## Search over pressure for a target minimum direct gap in MgZnF4 (I4_1/amd)

Goal: a minimum direct gap of 4.463 eV (within 0.010 eV) for MgZnF4 (I4_1/amd), reached by changing the pressure. Calculations were done with PBE in GPAW 26.7.0. Calculations could be set up at 0, 2.5, 5 and 7.5 GPa and at no other settings.

The search began at 5 GPa. The result was 4.562 eV. Because the value was too high and one run gave no direction, we made a second run at 7.5 GPa. It came out at 4.652 eV. Following a straight line through the last two points, the target should be reached near 2.2 GPa. We used 2.5 GPa, the nearest available setting, and obtained 4.465 eV. This was close enough to 4.463 eV, which ended the search after three runs.